The aim is to find the strain along [0001] under uniaxial stress at which Mg4MnO5 (R-3m) has a mean nearest-neighbour distance of 2.1407 Å, within 0.0007 Å. Each run is a PBE calculation in VASP. Calculations are limited to -1.6, -0.8, 0, +0.8 and +1.6 %.

Run 1, at -0.8 %: 2.1340 Å. Stretching a crystal usually moves its atoms apart. With the value too low, +0.8 % is the next setting, and it yields 2.1408 Å. That meets the target of 2.1407 Å. Search complete. For exactly 2.1407 Å, interpolation between the runs gives about +0.776 %.